The task is to find the strain along [100] under uniaxial stress at which Zr2Hf3TiN6 (Cm) has a uniaxial stress of 2.112 GPa, within 0.400 GPa, using PBE in VASP. Calculations are available only at -1, -0.5, +0.5 and +1 %.

A first run at -1 % yields -4.638 GPa. So far the result is too low, and more stretching needs more tensile stress. The search therefore continues with -0.5 %, giving -2.285 GPa. The last two runs, joined by a straight line, point to about +0.43 %. At +0.5 %, the nearest available setting, the value is 2.189 GPa. That lies close enough to the target of 2.112 GPa, and the search stops here.